Setting the mean nearest-neighbour distance of TiSi2 (Fddd): a search over share of Ti replaced by Hf

TiSi2 (Fddd): the share of Ti replaced by Hf is sought at which the mean nearest-neighbour distance equals 2.54 Å within 0.01 Å. Runs use PET-OMat-S in UPET 0.3.1. The available settings are limited to 0, 25, 50, 75 and 100 %.

The first run, at 100 %, gives 2.64 Å. Run one sat at the edge of the available settings and came out too high. With one side left to search, 50 % is next. Result: 2.59 Å. By a linear estimate the target lies at about 0 %. The next run is at the nearest available setting, 0 %: 2.54 Å. This meets the target of 2.54 Å within tolerance, so no further runs are needed.